# Pressure needed for a given change in volume per atom in AlGaAg2O4 (C2/m)

For AlGaAg2O4 (C2/m), the pressure is sought at which the change in volume per atom comes to -5.7 % (within 0.3 %). The runs use PBEsol in VASP. The accessible settings are limited to 5, 10, 15 and 20 GPa.

The first run, at 5 GPa, gives -3.1 %. An extreme setting was tried first, and its value is too high. The search therefore moves to the remaining side, starting with 15 GPa, which yields -8.0 %. Drawing a straight line through the last two results puts the target near 10.3 GPa. The run at 10 GPa, the nearest setting, gives -5.7 %. This matches the target of -5.7 % within the tolerance, so the search ends after three runs.